The aim here is to find the share of F replaced by Cl at which Rb2KAsF6 (Fm-3m) has a mean nearest-neighbour distance of 2.6152 Å, give or take 0.0200 Å. Each run uses SevenNet-l3i5+D3(BJ) in SevenNet. The available settings are limited to 0, 50, 83.3 and 100 %.

At 50 %, the first result is 2.4903 Å. That is below the target, and a single run does not show which way to move, so a second run is made at 0 %. It gives 2.3458 Å. A linear estimate from the last two runs points to about 93 %. The closest setting we can use is 100 %, and it gives 2.8014 Å. The target lies between the results at 50 % and 100 %, so the next run is at 83.3 %, between the two. It gives 2.6022 Å. This is close enough to 2.6152 Å, and the search ends.